## Finding the biaxial strain in the (0001) plane for a target in-plane stress in TaMoSe2S2 (P-6m2)

The workflow varies the biaxial strain in the (0001) plane for TaMoSe2S2 (P-6m2). It stops when the calculated in-plane stress is within 0.60 GPa of −6.03 GPa. All runs use PBE+D3(BJ) in VASP. Calculations are restricted to the settings -2.4, -1.2, +1.2 and +2.4 %.

A first calculation is made at +2.4 %. It returns 5.36 GPa. The current value is too high. It is known that more stretching needs more tensile stress. The search therefore moves to −1.2 %, which gives −2.94 GPa. Fitting a straight line to the last two runs gives an estimate of −2.5 %. The run is made at −2.4 %, the nearest available setting. The result is −6.18 GPa. The result is close enough to the target. The search finishes after three runs.